Finding a crystal with a chosen volume per atom among crystals of space group Pm

Among 15 crystals of space group Pm, we search for one whose volume per atom is 11.940 Å³ within 0.600 Å³. The candidates are calculated one by one with PBEsol, using VASP. Each candidate's mean atomic mass is already available and is shown in the table.

| candidate | mean atomic mass (u) |
|---|---|
| Cu3Ag2AuSn2 | 105 |
| HfTiIr2Si4 | 90 |
| Cd3Pd3P2 | 90 |
| CuSnBi2 | 150 |
| ScAl3B4N8 | 18 |
| Co2Pd3Pt2Si | 107 |
| BaSr2Ca3Hg4 | 124 |
| ZrTa2IrSi4 | 95 |
| LiAuH2S2 | 45 |
| Zr2Sn2Te3SeS4 | 84 |
| Al5Ga3N8 | 29 |
| GePb2C | 125 |
| In5AgAu4 | 147 |
| PtIr3Si3Ge | 116 |
| AgAu | 152 |

Among crystals of space group Pm, a higher mean atomic mass mostly goes with a larger volume per atom, according to earlier results. This guided which candidate to try next.

Our first candidate, GePb2C, gives a volume per atom of 21.676 Å³. Too high, so we move to a lower mean atomic mass. The candidate LiAuH2S2 has 45 u and gives 15.440 Å³. To bring the value down, we take ScAl3B4N8, which has a lower mean atomic mass (18 u). This gives 8.692 Å³. A linear estimate from the last two results gives a mean atomic mass of about 31 u. The closest remaining candidate is Al5Ga3N8, at 29 u. It gives 10.803 Å³. It is worth recording how this search ended. The runs completed so far, read alongside the search rule, indicate that the crystal we are looking for should have a mean atomic mass between 29 u and 45 u. None of the remaining candidates lies in that window, so the search closes without a result. Of the crystals computed, Al5Ga3N8 came closest, with 10.803 Å³.